For W2Te3Se (P3m1) I look for the pressure at which the band gap comes to 0.34 eV, within 0.01 eV, using PBE+D3(BJ) calculations in VASP 6.6.1. Runs are possible at 0, 2, 4 and 6 GPa, and at no other settings.

My first calculation is at 2 GPa. It gives 0.51 eV.

Too high, then. I do not yet know which way to move, so I try 6 GPa, which gives 0.33 eV.

That meets the target: at 6 GPa the value is 0.33 eV, and it took two runs.